Which of the crystals of two elements has the density I need

Goal: find which of 14 crystals of two elements comes to a density of 7.8 g/cm³, within 0.5 g/cm³. I ran PBEsol+D4 in Quantum ESPRESSO 7.5, one candidate after another.

Known mean atomic mass of the candidates:

```
candidate          mean atomic mass (u)
HfC (rock salt)                    95.3
TiAs (NiAs type)                   61.4
CuPt (R-3m)                       129.3
PdPt (R-3m)                       150.8
AgAu (WC type)                    152.4
SiC (P6_3mc)                       20.0
MgS (zinc blende)                  28.2
TiNi (CsCl type)                   53.3
MgS (rock salt)                    28.2
PbO (P4/nmm)                      111.6
TiPd (P4/mmm)                      77.1
TiAu (CsCl type)                  122.4
TiAl3 (I4/mmm)                     32.2
SnO (P4/nmm)                       67.4
```

For crystals of two elements, earlier results point to a pattern: a higher mean atomic mass usually comes with a higher density. That is what I went by here. For SiC, the first one I calculated, the density is 3.3 g/cm³. To bring the value up I chose TiAs, with a higher mean atomic mass (61.4 u). It gives 6.0 g/cm³. The linear estimate from the last two points gives a mean atomic mass of about 89.0 u. Of the remaining crystals, HfC comes closest at 95.3 u, with 13.0 g/cm³. Linear estimate: mean atomic mass of about 70.1 u. Nearest candidate left: SnO (67.4 u), result 6.8 g/cm³. By a straight line through the two latest results, the target lies near a mean atomic mass of 71.9 u. So next is TiPd, at 77.1 u: 8.7 g/cm³. After five runs, the search ends without a match. Going by the results so far and the rule I used to pick candidates, the crystal I am after should have a mean atomic mass between 67.4 u and 77.1 u, but none of the untried candidates falls in that range. The closest I got was TiPd, at 8.7 g/cm³.